We seek a crystal with an elastic constant C13 of 26.26 GPa, within 4.00 GPa, among 11 crystals that contain scandium. Each candidate is calculated in turn with LDA, using SIESTA 5.4.2.

The table below lists the mean nearest-neighbour distance for each candidate. These values come from earlier calculations.

```
candidate  structure  mean nearest-neighbour distance (Å)
ScBiTeSe2        R3m                                 2.78
Sc2Te3          R-3m                                 2.83
YSc2InN4      P4/mmm                                 2.26
Sc2Te2Se        R-3m                                 2.79
MgScSe2I       I-4m2                                 2.62
Sc2Te2Se         R3m                                 2.75
ScAlN2        P4/mmm                                 2.13
YSc2InN4       I-4m2                                 2.22
Sc2AlN3        P-3m1                                 2.14
ScAlAs2       P4/mmm                                 2.64
Sc2InN3        P-3m1                                 2.23
```

Among crystals that contain scandium, a larger mean nearest-neighbour distance mostly goes with a smaller value of the elastic constant C13, according to earlier results. The search uses this relation. First, MgScSe2I is examined. Its elastic constant C13 is 45.54 GPa. The value exceeds the target, so the search moves to a larger mean nearest-neighbour distance. The next candidate, ScBiTeSe2, has 2.78 Å. It yields 27.28 GPa. This is the crystal that was looked for. No further candidate needs to be examined.